Goal: find the strain along [0001] under uniaxial stress at which TiNbN2 (P-6m2) has a volume per atom of 10.36 Å³, within 0.01 Å³. We use optB88-vdW calculations in CP2K. The data set covers 0, +1, +2 and +3 % and no other settings.

At 0 %, the first run gives 10.21 Å³. The current value is too low. The next setting is +1 %, because stretching a crystal usually gives it more volume. The result is 10.27 Å³.

This is closer, but not close enough. We go further, to +2 %. The result is 10.34 Å³. The last step helped, but not enough. Next is +3 %. It gives 10.40 Å³. The search ends without a match. The target, 10.36 Å³, falls between the results for +2 % and +3 %. These are neighbouring settings, but neither is close enough. +2 % comes closest, at 10.34 Å³. Linear interpolation puts the target near +2.3 %.